The task is to find, among 9 crystals of three elements, a crystal with a maximum zone-centre phonon frequency without LO shift of 607 cm⁻¹ within 20 cm⁻¹. We calculate one candidate after another with MACE-MPA-0+D3(BJ), using MACE 0.3.16. From earlier calculations, I already know the volume per atom of every candidate:

| candidate | volume per atom (Å³) |
|---|---|
| MgZnI4 (P2/m) | 32.50 |
| Al4GaAs5 (I-4) | 22.80 |
| MoSeS (P-3m1) | 19.02 |
| P2Te2Se (R-3m) | 23.22 |
| In3SbAs2 (Pm) | 30.63 |
| LaTaO4 (P-4m2) | 12.35 |
| Sn3Se2S4 (P-1) | 23.23 |
| Cu3AgO2 (Cmce) | 13.93 |
| Ba2SI2 (Ibam) | 43.46 |

Among crystals of three elements, a larger volume per atom mostly goes with a lower maximum zone-centre phonon frequency without LO shift, according to earlier results. This guides which candidate I pick next. The search opens with MoSeS, which gives 425 cm⁻¹. The value falls short of the target. We therefore try LaTaO4, which has a smaller volume per atom of 12.35 Å³, and obtain 668 cm⁻¹. Drawing a straight line through the last two points, we find the target at a volume per atom of roughly 14.02 Å³. We choose Cu3AgO2, whose volume per atom of 13.93 Å³ lies closest, and obtain 618 cm⁻¹. That is close enough to 607 cm⁻¹, and the search ends with this crystal.